The question is which share of Zn replaced by Cd gives ZnS (zinc blende) a mean nearest-neighbour distance of 2.5171 Å, to within 0.0200 Å. I answered it with TPSS calculations in VASP. Runs are only available at 0, 25, 50, 75 and 100 %.

A first run at 25 % gives 2.3859 Å. That falls short, and the direction isn't clear from one run. At 0 % I get 2.3481 Å. Wrong way. Going to the other side, 50 % gives 2.4178 Å.

Correct direction, too small a step. Next run at 100 %: 2.5711 Å. Drawing a straight line through the last two results gives about 82 %. At 75 %, the closest setting, the result is 2.4477 Å. The target of 2.5171 Å lies between the results for 75 % and 100 %, which are adjacent settings, yet neither is within the tolerance. 100 % comes closest at 2.5711 Å. Linear interpolation puts the crossing near 89 %.